Calculations with MACE-MPA-0 in MACE 0.3.16 are made for one candidate after another, to find which of 11 crystals of space group Pm-3 has a volume per atom of 14.951 Å³ within 0.300 Å³.

Each candidate's mean atomic mass is known beforehand and given in the table.

```
candidate  mean atomic mass (u)
V6GaGe                       56
Hf6GaPb                     168
V6FeNi                       53
V6AuSi                       66
MgPt6PbO8                    96
Nb6InPb                     110
Nb6GaIn                      93
BaMgPt6O8                    91
SrMgPt6O8                    88
Nb6AlIn                      87
CoCuW6                      153
```

Among crystals of space group Pm-3, a higher mean atomic mass has in earlier results mostly gone with a larger volume per atom. The search makes use of this.

1. Starting with BaMgPt6O8, the result is 12.680 Å³.
2. As the value is below the target, MgPt6PbO8 is tried next, having a higher mean atomic mass (96 u). It yields 12.381 Å³.
3. The result for MgPt6PbO8 does not follow the rule of thumb and lies further from the target. Factors other than the mean atomic mass must matter, so the search is continued. Since the result is too low, CoCuW6 is chosen next for its higher mean atomic mass of 153 u. The result is 14.872 Å³.

This matches the target of 14.951 Å³ within the tolerance, so the search is complete.